**Setting the pressure so that AlGaSbAs (P3m1) has the required mean nearest-neighbour distance**

The mean nearest-neighbour distance of AlGaSbAs (P3m1) is to be brought to 2.486 Å, within 0.001 Å, by choosing the pressure. Each run is a PBEsol+D3(BJ) calculation in GPAW 26.7.0. Calculations can only be run at the following settings: 0, 0.5, 1 and 1.5 GPa.

A first calculation at 0 GPa yields 2.492 Å.

At present the value is too high. It is known that pressure usually brings the atoms closer together, so the search moves to 0.5 GPa. This gives 2.486 Å. This falls within the tolerance, which ends the search.